I search for the pressure that gives TiNiSi4 (Amm2) a lattice parameter c of 12.13 Å, within 0.02 Å. The runs use MACE-MPA-0 in MACE. Keep in mind that the setup allows 0, 2.5, 5 and 7.5 GPa and nothing else.

The first run, at 0 GPa, gives 12.24 Å.

The value so far is too high. Since pressure usually shortens the lattice parameters, I move to 5 GPa, which gives 12.01 Å.

Drawing a straight line through the last two results, I expect the target near 2.4 GPa. I run the nearest available setting, 2.5 GPa, and get 12.12 Å.

This lies within the tolerance, so I stop the search.